For LaLuRu6Si4 (P6/mmm), we searched for the pressure that brings the lattice parameter c to 7.213 Å, allowing a deviation of 0.002 Å, using PET-OMAD-S as implemented in UPET 0.3.1. Runs are available at 0, 1.5, 3 and 4.5 GPa and at no other settings.

Beginning at 0 GPa, we find 7.249 Å. The value so far is too high. Since pressure usually shortens the lattice parameters, the next run moved to 1.5 GPa, which gave 7.238 Å. A straight line through the last two runs reaches the target at about 4.9 GPa. The nearest available setting is 4.5 GPa, which gives 7.214 Å. This is within the tolerance of the target value, so the search ends here after three runs.

The runs are gathered below, in the same order in which they were performed.

\begin{tabular}{lr}
\hline
pressure (GPa) & c (Å) \\
\hline
0 & 7.249 \\
1.5 & 7.238 \\
4.5 & 7.214 \\
\hline
\end{tabular}